## Searching among crystals that contain germanium for a target formation energy

Here the search runs over 12 crystals that contain germanium, seeking a formation energy of −2.816 eV/atom within 0.100 eV/atom. We compute one candidate at a time, with PBE+U in VASP. As a guide, the following table lists the mean atomic mass of each candidate, which is known beforehand.

| candidate | mean atomic mass (u) |
|---|---|
| SrMnGe3O9 (P-6c2) | 36.0 |
| Ba2MnGe2O7 (P-42_1m) | 48.9 |
| EuRu2Ge (P6_3/mmc) | 106.7 |
| YVGeO5 (P-1) | 36.6 |
| Eu2Cu4Si3Ge (P4mm) | 71.5 |
| EuGe3Sn2 (Pbcm) | 101.2 |
| Ni3GeO5 (P4/nmm) | 36.5 |
| V3Ge2O8 (P2_1/c) | 32.8 |
| Gd3SiGe (Cmmm) | 114.5 |
| K2Co2Ge2O7 (Ama2) | 34.9 |
| Mn3GeO5 (P-42_1m) | 35.3 |
| Cs4MnGe2O7 (P-1) | 60.3 |

The choice is guided by what earlier results show for crystals that contain germanium, namely that a higher mean atomic mass mostly comes with a higher formation energy.

1. Our first choice is Ba2MnGe2O7. Its formation energy is −2.633 eV/atom.
2. Too high. The next candidate, YVGeO5, has a lower mean atomic mass (36.6 u) and gives −2.885 eV/atom.

The calculation for YVGeO5 gives −2.885 eV/atom, which is within the tolerance. The search took two runs.